The aim was to find the share of Mo replaced by Fe at which the net spin moment per atom of Mo (bcc) came to 0.72 μB, within 0.09 μB. The runs used PBE in GPAW. Only a fixed set of settings was available for the simulations: 25, 50, 75 and 100 %.

The initial run was made at 75 % and gave 1.47 μB. Too high, and with only one point the direction was unknown. A second run at 25 % gave 0.51 μB. The target was bracketed by 25 % and 75 %. A run at 50 %, in between, gave 0.97 μB. Although 0.72 μB fell between the values for 25 % and 50 %, neither was within the tolerance, and no setting lay between them. 25 % was the closer, giving 0.51 μB. A straight-line estimate between the pair placed the target at about 36 %.